**Matching a set ionisation energy within films with (110) faces**

Among 14 films with (110) faces, one with an ionisation energy within 0.090 eV of 4.419 eV is sought. Calculations with PBEsol in Quantum ESPRESSO are run for one candidate at a time. For each candidate, the band gap is already known from earlier calculations:

| candidate | crystal structure | film | band gap (eV) |
|---|---|---|---|
| GaN(110) | zinc blende | 9.6 Å | 1.59 |
| Sc4AlN5(110) | I4/mmm | 6.6 Å | 0.44 |
| TaBiO4(110) | I4_1/amd | 7.9 Å | 3.01 |
| Na2PtH6(110) | Fm-3m | 10.2 Å | 3.54 |
| Pb5Te4Se(110) | I4/mmm | 9.6 Å | 0.65 |
| GaP(110) | zinc blende | 15.4 Å | 1.00 |
| TaNO(110) | P2_1/c | 10.5 Å | 1.73 |
| GaAs(110) | – | 10 Å, As at the surface | 0.70 |
| Sn2IF3(110) | Cmcm | 4.1 Å | 2.75 |
| MgS(110) | rock salt | 5.5 Å | 0.76 |
| CdO(110) | – | 9 Å, Cd at the surface | 0.49 |
| BN(110) | zinc blende | 19.1 Å | 2.46 |
| InSb(110) | zinc blende | 13.8 Å | 0.50 |
| Pb3TeSe2(110) | I4/mmm | 9.3 Å | 0.54 |

The choice of candidates follows a pattern seen in earlier results for films with (110) faces: a larger band gap mostly comes with a higher ionisation energy.

For Na2PtH6(110), the first candidate, the result is 6.131 eV.

Too high. The search turns to TaNO(110), whose band gap of 1.73 eV is smaller, and finds 5.381 eV.

With the result too high, GaAs(110) follows, having a smaller band gap of 0.70 eV. It gives 4.960 eV.

Since the value is above the target, a candidate with a smaller band gap is chosen: Sc4AlN5(110), at 0.44 eV. Its result is 3.611 eV.

A linear estimate from the last two results gives a band gap of about 0.60 eV. With 0.65 eV, Pb5Te4Se(110) is the closest of the remaining crystals, and it yields 4.511 eV.

The last two results, joined by a straight line, point to a band gap near 0.63 eV. Next is Pb3TeSe2(110), whose band gap of 0.54 eV is the closest remaining. The result is 4.416 eV.

That makes it the crystal sought, and the search stops after six runs.